Among 10 crystals that contain zinc, which one has a minimum direct gap of 3.36 eV (within 0.10 eV)? We compute candidates singly with HSE03 in VASP. We take the crystal structures from an earlier relaxation with PBE.

For each candidate, the mean atomic mass is already known:

| candidate | structure | mean atomic mass (u) |
|---|---|---|
| Zn3TeS2 | I-4m2 | 65 |
| ZnSeO4 | Pnma | 35 |
| ZnSnAsP | Cc | 72 |
| ZnHgS2 | P3m1 | 83 |
| ZnCdO2 | P3m1 | 52 |
| MgZnTe2 | R3m | 86 |
| ZnTeO4 | Pnma | 43 |
| Zn2SeS | P3m1 | 60 |
| MgHf2ZnO6 | R3 | 54 |
| Zn3CdTe3S | Pmm2 | 90 |

Among crystals that contain zinc, a higher mean atomic mass mostly goes with a smaller minimum direct gap, according to earlier results. This guides our choice of candidates.

First we compute ZnSnAsP and find a minimum direct gap of 0.81 eV. That is too low, so we take a crystal with a lower mean atomic mass: ZnTeO4, with 43 u. It gives 2.48 eV. Since the value is too low, we choose ZnSeO4, with a lower mean atomic mass of 35 u, and obtain 3.79 eV. We now compare the remaining candidates with the range that the search rule and the results define: a mean atomic mass between 35 u and 43 u. None of them lies inside it, and the search closes here. The nearest value so far is 3.79 eV, for ZnSeO4.